The aim is to find the isotropic strain at which Au (fcc) has a volume per atom of 17.57 Å³, to within 0.08 Å³. Each trial setting is calculated with r2SCAN using the unnamed plane-wave code. Runs are available at -3, -2.5, -2, -1.5, -1, -0.5 and 0 % and at no other settings.

At -2 %, the starting point, the calculation yields 16.51 Å³. The value obtained so far is too low. Since a stretched lattice has more volume per atom, the next run uses -1.5 %, which gives 16.76 Å³.

At 0 %, the available setting closest to the linear estimate of +0.12 % from the last two runs, the result is 17.54 Å³. That is within the tolerance, and the search stops here, after three runs in total.